# Screening of crystals that contain magnesium for a target elastic constant C11

Among 14 crystals that contain magnesium, a crystal with an elastic constant C11 of 88 GPa within 4 GPa is sought. The candidates are calculated one after another with PBE+D3(BJ) in VASP 6.6.1.

Earlier calculations provide the mean nearest-neighbour distance for each candidate, as summarized below.

```
candidate         structure  mean nearest-neighbour distance (Å)
MgPbO2                 P4mm                                 2.11
Li2MgO2               P-3m1                                 1.95
Mg2AsBr                 R3m                                 2.55
Mg2AsI                  R3m                                 2.60
Mg3Te2Se               P3m1                                 2.66
MgTe            zinc blende                                 2.78
Mg2SiSe6S                R3                                 2.33
MgS             zinc blende                                 2.43
MgCl2                  R-3m                                 2.50
Mg2BrCl3               P3m1                                 2.53
MgBr2                  R-3m                                 2.67
MgBr2             CdI2 type                                 2.67
MgAgF3     cubic perovskite                                 2.13
Mg2PBr                  R3m                                 2.48
```

The choice of candidates was guided by earlier results for crystals that contain magnesium, according to which those with a larger mean nearest-neighbour distance mostly show a lower elastic constant C11.

Calculation of Mg2AsBr as the first candidate yields 64 GPa.

To raise the result, a crystal with a smaller mean nearest-neighbour distance is selected: MgS (2.43 Å). Its calculation yields 73 GPa.

The value is too low, and Mg2SiSe6S, having a smaller mean nearest-neighbour distance of 2.33 Å, is therefore examined. It gives 89 GPa.

This crystal is therefore the one that was sought, and the search was concluded after three runs.